Crystals of three elements and their minimum direct gaps: finding the one we needed

The search ran over 10 crystals of three elements, looking for a minimum direct gap of 2.70 eV within 0.20 eV. Candidates were calculated one after another with HSE06 in the unnamed plane-wave code. The geometries came from an earlier relaxation with r2SCAN.

For every candidate the mean atomic mass was on hand from the start, listed in the table below.

```
candidate                  mean atomic mass (u)
LaTaSe4 (Cmc2_1)                          106.0
HfGeO4 (I4_1/a)                            52.5
Hf2SiN4 (P-3m1)                            63.0
HfSn3O8 (C2/m)                             55.2
ScAlO3 (cubic perovskite)                  24.0
HfSn3O8 (C222)                             55.2
ScTa3O9 (Pnma)                             56.3
ZnSiO3 (R-3)                               28.3
LaVO4 (I4_1/amd)                           42.3
GaBiO3 (I4/mcm)                            65.3
```

Earlier work on crystals of three elements had shown that a higher mean atomic mass mostly meant a smaller minimum direct gap, so we chose accordingly.

1. The first candidate was HfSn3O8 (C2/m), and its minimum direct gap came out as 3.77 eV.
2. That was too high, so the next crystal had a higher mean atomic mass. It was GaBiO3, with 65.3 u, and it gave 2.62 eV.

This was the crystal we wanted, so we stopped there.